Search over pressure for a target mean nearest-neighbour distance in NaLi2Sb (Heusler)

At which pressure does the mean nearest-neighbour distance of NaLi2Sb (Heusler) reach 2.773 Å, within 0.008 Å? Calculations with PBEsol in VASP 6.6.1 answer this question. Runs are restricted to 0, 2.5, 5 and 7.5 GPa, and no intermediate settings can be computed.

A first run at 0 GPa results in 2.933 Å. Because pressure usually brings the atoms closer together, a value that is too high calls for a move toward 2.5 GPa. The run there gives 2.865 Å. Drawing a straight line through the last two results puts the target near 5.9 GPa, so the next run is at 5 GPa. It gives 2.812 Å. A straight line through the last two runs reaches the target at about 6.8 GPa. The nearest available setting is 7.5 GPa, which gives 2.769 Å. That is close enough to 2.773 Å, so the search stops after four runs.